Looking among 10 films that contain silicon for a work function of 4.24 eV within 0.03 eV. Work function is calculated for one candidate at a time, with LDA in GPAW 26.7.0.

The table gives the mean nearest-neighbour distance of each candidate, taken from earlier calculations.

```
candidate       crystal structure                     film  mean nearest-neighbour distance (Å)
NbSi2(001)                 I4/mmm                   12.2 Å                                2.552
SrSi(100)                       –   9 Å, Sr at the surface                                2.783
TaSi2(0001)                P6_222                    6.5 Å                                2.573
TiSiGe(010)                  C2/c                    8.3 Å                                2.518
TaSiGe(010)                  Fdd2                    4.4 Å                                2.526
Nb2V3Si10(001)                  –  10 Å, Nb at the surface                                2.472
NbNiSi(110)          half-Heusler                    5.9 Å                                2.350
IrSi2(111)                      –  10 Å, Si at the surface                                2.415
SrScSi2(100)                    –   9 Å, Sc at the surface                                2.696
TiSi(010)                    Pnma                    3.6 Å                                2.454
```

The choice is guided by earlier results for films that contain silicon: where the mean nearest-neighbour distance is larger, the work function is mostly smaller.

TaSiGe(010) first: 4.46 eV.

This is too high, so a crystal with a larger mean nearest-neighbour distance is taken next: TaSi2(0001), whose mean nearest-neighbour distance is 2.573 Å. It gives 4.42 eV.

To bring the result down, SrScSi2(100) was tried, having a larger mean nearest-neighbour distance of 2.696 Å. It gives 4.10 eV.

For the wanted crystal, the search rule and the results so far give a mean nearest-neighbour distance between 2.573 Å and 2.696 Å. All untried candidates lie outside this range, so the search ends without a match. SrScSi2(100) came closest, at 4.10 eV.